We seek the share of Fe replaced by Pd at which FeCoNi (P3m1) has a density of 9.933 g/cm³, to within 0.060 g/cm³. The answer comes from PET-OMat-S calculations run in UPET. No settings other than 0, 33.3, 66.7 and 100 % can be run.

Starting at 0 %, the calculation returns 8.658 g/cm³. The opening run, at an outermost setting, returned a value below the target. All remaining candidates lie on one side of it. The search continues with 66.7 %, which gives 9.641 g/cm³. The last two runs define a straight line that meets the target at roughly 87 %. The setting 100 % lies closest to this. It gives 9.898 g/cm³. This result is within the tolerance. No further run is needed.